Selecting from crystals of four elements by formation energy

This search looks for a crystal with a formation energy of -0.477 eV/atom, within 0.090 eV/atom, among 11 crystals of four elements. The formation energy is calculated with MACE-MPA-0+D3(BJ) in MACE 0.3.16, one candidate at a time. Each candidate has a volume per atom from earlier calculations. These values are collected in the following table.

| candidate | structure | volume per atom (Å³) |
|---|---|---|
| Na2Al2SeS3 | C2 | 22.536 |
| ZnAl2SnN4 | Pm | 12.104 |
| TaNbAg2O6 | R-3 | 12.310 |
| CsRb3As4O8 | Pm | 20.385 |
| Bi3Sb3Te5Se4 | Cm | 30.634 |
| Sr2TiSnO6 | P4/mmm | 12.761 |
| MgZn4CdO6 | Cm | 12.768 |
| Mg2Zn3CdO6 | Cm | 12.693 |
| Sc2GaInO6 | P-6m2 | 12.191 |
| Ga4Te2SeS | Cm | 26.283 |
| Zn3CdSn2O6 | Pmm2 | 15.929 |

For crystals of four elements, earlier results show a trend. Where the volume per atom is larger, the formation energy is mostly higher. The choice of candidates follows this trend.

The first calculation is for Mg2Zn3CdO6. The formation energy is -1.913 eV/atom.

This result is too low. The next candidate therefore has a larger volume per atom. It is Ga4Te2SeS, with a volume per atom of 26.283 Å³. Its result is -0.480 eV/atom.

This is the crystal the search was looking for. It was found after two runs.